# Computational search for a given product of resistivity and mean free path in crystals that contain nitrogen

The product of resistivity and mean free path of 8 crystals that contain nitrogen is computed candidate by candidate at the PBE level in VASP until a value of 14.461 ×10⁻¹⁶ Ω m² within 0.200 ×10⁻¹⁶ Ω m² is obtained.

Earlier calculations provide the volume per atom of every candidate, and these values are collected below.

```
candidate  structure  volume per atom (Å³)
ZrHf2C2N        P3m1                12.444
Ti3CN2          Immm                 9.778
AlMoN2          P3m1                11.333
ScTi2N3         Immm                10.148
Hf2NbC2N        I4mm                11.836
NbCrN2          P3m1                11.971
Fe3NiN         Pm-3m                10.762
TiCrCN           R3m                 9.336
```

Candidates are selected on the basis that, for crystals that contain nitrogen, earlier results mostly link a larger volume per atom with a larger product of resistivity and mean free path.

A value of 10.365 ×10⁻¹⁶ Ω m² is obtained for Fe3NiN, the first candidate.

Since this result is too low, a crystal with a larger volume per atom is selected next: ZrHf2C2N, with 12.444 Å³, which gives 15.798 ×10⁻¹⁶ Ω m².

The target is estimated at a volume per atom of about 12.030 Å³ by a straight line through the last two points, and NbCrN2, with 11.971 Å³, is the closest remaining choice. It gives 12.526 ×10⁻¹⁶ Ω m².

The wanted crystal could not be located among the candidates examined. It is inferred from the results and the governing rule that its volume per atom lies between 11.971 Å³ and 12.444 Å³, a range in which no untried candidate is found. Across the three runs performed, the closest value, 15.798 ×10⁻¹⁶ Ω m², was computed for ZrHf2C2N.